This entry determines the biaxial strain in the (11-20) plane at which MnBi (NiAs type) attains a mean nearest-neighbour distance of 2.7367 Å, within a tolerance of 0.0020 Å. The calculations use LDA and were run in GPAW 26.7.0. The available settings are restricted to -2.25, -1.5, -0.75 and 0 %, and no intermediate values can be computed.

The search begins at 0 %, where the value obtained is 2.7529 Å. The value obtained so far is too high. Since stretching a crystal usually moves its atoms apart, the next run is made at −0.75 %, which gives 2.7370 Å. The result is thus close enough to the target, and the search is complete after two runs.